The task is to tune the biaxial strain in the (0001) plane for ScAlO3 (R3c) until its strain normal to the plane is 1.032 %, give or take 0.100 %. Each run is a rigid-ion Morse calculation in LAMMPS. Runs are possible only at -1.6, -0.8, +0.8 and +1.6 %.

The first run is at −0.8 %. It gives 0.647 %.

We try −1.6 % next, because the value is too low and a crystal that is stretched in a plane usually gets thinner across it. The run gives 1.317 %.

We stop here with no setting found. The results for −1.6 % and −0.8 % lie on either side of 1.032 %, and no setting lies between them. Both miss the tolerance. The closest result is 1.317 %, from −1.6 %. The target would be reached at about −1.26 % on a straight line.